**Band gap search among crystals of three elements**

Candidates: 10 crystals of three elements. Target band gap 1.216 eV ± 0.200 eV. One calculation per candidate, HSE06, VASP. Input structures: relaxed with PBEsol. Candidates with their known mean atomic mass:

| candidate | structure | mean atomic mass (u) |
|---|---|---|
| HfWS4 | P-4m2 | 81.76 |
| Tl4Au6S5 | P31m | 143.98 |
| Cu3BiTe4 | Fmm2 | 113.75 |
| Lu2Si2O7 | C2/m | 47.10 |
| VAlO4 | I4_1/a | 23.65 |
| ZnWS4 | P2/c | 62.91 |
| TaSbO5 | I4mm | 54.67 |
| BiAsO4 | I4_1/a | 57.98 |
| FePI | Pmn2_1 | 71.24 |
| LiHS | Pmc2_1 | 13.34 |

The choice of candidates relies on earlier results for crystals of three elements, in which a higher mean atomic mass has mostly come with a smaller band gap.

1. Began with TaSbO5, which gives 3.706 eV.
2. Above target, so higher mean atomic mass next: HfWS4, mean atomic mass 81.76 u, gives 0.000 eV.
3. Estimate by straight line: mean atomic mass ≈ 72.87 u. Next FePI (71.24 u): 1.256 eV.

This is the crystal sought. Search closed.